In this exercise, the Young's modulus of 8 crystals that contain titanium is calculated one candidate at a time, using PET-OMAD-S in UPET 0.3.1, until one comes within 8.0 GPa of 149.4 GPa.

Earlier calculations have already provided the mean nearest-neighbour distance for all the candidates, which are listed here.

| candidate | mean nearest-neighbour distance (Å) |
|---|---|
| ZrTiMo2Si8 (Pm) | 2.51 |
| TiRh3 (Cu3Au type) | 2.68 |
| Ti2NbAl10W3 (P4mm) | 2.71 |
| Ti2Ta4WC7 (Cm) | 2.16 |
| ZrHf2TiN4 (Cm) | 2.20 |
| Ti2WSi2Ge4 (C2) | 2.58 |
| TiTaAl8 (P2/m) | 2.79 |
| Zr2HfTiSi8 (Amm2) | 2.54 |

Among crystals that contain titanium, a larger mean nearest-neighbour distance has mostly gone with a lower Young's modulus in earlier results. This helps us decide which candidate to try.

We start with TiRh3. Its Young's modulus is calculated to be 330.9 GPa. The value lies above the target, and the next choice is therefore TiTaAl8, with a larger mean nearest-neighbour distance of 2.79 Å. Its result is 121.5 GPa. The last two results, joined by a straight line, point to a mean nearest-neighbour distance near 2.78 Å. We therefore try Ti2NbAl10W3 (2.71 Å), the nearest remaining candidate, and obtain 147.7 GPa. That matches the target of 149.4 GPa within the tolerance, and the search is complete after three runs.